This search concerns Mg2SiGeN4 (I-4): which pressure brings its minimum direct gap to 3.64 eV, within 0.01 eV? Each run is a calculation with PBE in GPAW. The available settings are limited to 0, 2.5, 5 and 10 GPa, and no runs can be made at other values.

At 2.5 GPa, the first calculation yields 3.46 eV. As the value is below the target and one run cannot show the direction, the next run is at 0 GPa. The result is 3.35 eV. The last two runs, joined by a straight line, point to about 6.6 GPa. At 5 GPa, the nearest setting available, the result is 3.57 eV. The last step went the right way but not far enough, so the next run is at 10 GPa. It gives 3.65 eV. The run at 10 GPa gives 3.65 eV, which meets the target. Four runs were needed in total. For exactly 3.64 eV, interpolation between the runs gives a setting of about 9.38 GPa.

For reference, the runs are collected in the following table in the order carried out.

```
pressure (GPa)	minimum direct gap (eV)
2.5	3.46
0	3.35
5	3.57
10	3.65
```